Sought here is the biaxial strain in the (0001) plane at which P (R-3m) attains a volume per atom of 15.914 Å³, within 0.020 Å³, as calculated with rev-vdW-DF2 in Quantum ESPRESSO. Only the following settings are available for the runs: -3, -2, -1 and 0 %.

Starting at 0 %, the calculation yields 16.214 Å³. It is known that stretching a crystal usually gives it more volume. As the current value is too high, the next setting is -2 %, and it gives 15.927 Å³. Since the result falls within the tolerance of the target, the search ends.